For ZnTe (zinc blende), the strain along [110] under uniaxial stress is sought at which the density comes to 5.679 g/cm³, with a tolerance of 0.005 g/cm³. Each run is a Stillinger-Weber calculation in LAMMPS. Calculations are available only at -2.4, -1.2, 0, +1.2 and +2.4 %.

The search starts at −1.2 %, where the result is 5.668 g/cm³.

It is known that stretching a crystal usually lowers its density. Given a result that is too low, the search continued with −2.4 %, which gave 5.692 g/cm³. No available setting meets the tolerance. The results for −2.4 % and −1.2 %, which are neighbours, bracket the target of 5.679 g/cm³ without reaching it. Of the two, −1.2 % comes closest at 5.668 g/cm³. Linear interpolation places the target at about −1.8 %.